For Mg5Zn3O8 (R3m), the biaxial strain in the (0001) plane was sought at which the strain normal to the plane equalled -0.37 % to within 0.04 %. The runs used PBE in VASP. Calculations could be carried out only at -1, -0.5, +0.5 and +1 %.

At -1 %, the first run gave 0.41 %. The current value was too high, and a crystal that is stretched in a plane usually gets thinner across it. Accordingly, -0.5 % was chosen as the next setting. Its run gave 0.21 %. From the last two runs, a linear estimate placed the target near +0.95 %. The nearest available setting, +1 %, gave -0.40 %. This met the target: at +1 % the value was -0.40 %, after three runs in total.